## Selection of crystals of space group Cm that contain nitrogen by formation energy

Calculations with PBEsol in the unnamed code are used to search 14 crystals of space group Cm that contain nitrogen for a formation energy of −1.292 eV/atom, within 0.050 eV/atom. One candidate is calculated at a time. The candidates and their volume per atom, as obtained in earlier calculations, are listed in the table below.

| candidate | volume per atom (Å³) |
|---|---|
| Sc2AlBN4 | 11.012 |
| Ga6AsN5 | 12.921 |
| Ga3BAs3N | 17.440 |
| W2P3N | 14.296 |
| Zr2NbSiN2 | 15.125 |
| Ta3Nb4VN8 | 10.394 |
| Ga5InN6 | 11.999 |
| AlGa2InAs3N | 20.542 |
| CrWN2 | 10.424 |
| ZrSiGeN4 | 10.861 |
| Zr4Nb2SiCN4 | 13.545 |
| ScAlIn2N4 | 13.766 |
| YAl3Ga2N6 | 11.873 |
| Sc3Al2InN6 | 10.462 |

Previous results for crystals of space group Cm that contain nitrogen suggest that a larger volume per atom is mostly accompanied by a higher formation energy. The next candidate is chosen on this basis.

For W2P3N, the first candidate, the calculated formation energy is −0.280 eV/atom. Since the result exceeds the target, the next candidate should have a smaller volume per atom. This is Ta3Nb4VN8 (10.394 Å³), which gives −1.316 eV/atom. The search is therefore complete, with this crystal as the result after two runs.